Here the target is a maximum atomic spin moment of 2.9 μB, within 0.1 μB. There are 9 crystals that contain germanium to choose from. We work through them one at a time with MS2 in VASP. Before these calculations, each crystal structure had been relaxed with PBE.

Earlier calculations give the density of states near the Fermi level of each candidate. They are listed below.

| candidate | structure | DOS within 0.2 eV of the Fermi level (states/eV per atom) |
|---|---|---|
| Mn6GeSn | P4/mmm | 0.66 |
| NdAlGe | I4_1md | 0.86 |
| Co2Ni2SiGe | P3m1 | 0.48 |
| Mn6GePb | P4/mmm | 0.61 |
| VGeO4 | Cmmm | 0.22 |
| MnNiGeSn | F-43m | 0.60 |
| V3Ge2Sn2C3 | P3m1 | 0.56 |
| CoIrSiGe | Pmm2 | 0.41 |
| CoPtSiGe | Pmm2 | 0.24 |

Earlier work on crystals that contain germanium helps here. In those crystals, the maximum atomic spin moment mostly rises as the density of states near the Fermi level rises. So we pick candidates accordingly. The first candidate is Mn6GeSn. Its maximum atomic spin moment comes out at 2.5 μB. The result is below the target. We move to NdAlGe, with a higher density of states near the Fermi level of 0.86 states/eV per atom. Its result is 2.8 μB. This crystal meets the target of 2.9 μB. The search is complete.